We looked among 9 crystals that contain aluminium for one whose band gap came to 1.03 eV, within 0.10 eV, calculating one candidate after another with HSE06 in VASP. Before these calculations, the crystal structures had been relaxed with r2SCAN.

Before the search, the mean atomic mass was on hand for all candidates:

```
candidate,mean atomic mass (u)
AlIn4P5 (I-4m2),64
AlCu3 (Fm-3m),54
AlCuO2 (P6_3/mmc),31
AlCuS2 (P1),39
La2YAlO6 (R-3),49
AlInCuAuTe4 (I-4),114
GaAl3As4 (P-43m),56
GaAl3N4 (P3m1),26
Al3InN4 (Amm2),31
```

Earlier results for crystals that contain aluminium showed that those with a higher mean atomic mass mostly had a smaller band gap, and this guided the choice. The search began with Al3InN4, which gave 3.17 eV. With the result too high, the next pick was AlIn4P5, whose mean atomic mass was higher at 64 u. It gave 1.83 eV. The value was too high, pointing to a higher mean atomic mass. The next candidate, AlInCuAuTe4 with 114 u, gave 1.08 eV. This was the crystal in question, since its value lay within the tolerance of the target.